This search looks for the share of Ge replaced by Sn that brings the volume per atom of Si5Ge3 (Amm2) to 24.844 Å³, within 0.200 Å³, using PBEsol in VASP. The settings open to us are limited to 0, 33.3, 66.7 and 100 %.

A first calculation at 66.7 % yields 23.564 Å³. The value is below the target. A single run says nothing about direction, so 0 % is tried as well and gives 20.950 Å³.

The last two runs give a linear estimate of about 99 %. Nearest available: 100 %, with 24.902 Å³. This is within the tolerance, so the search ends.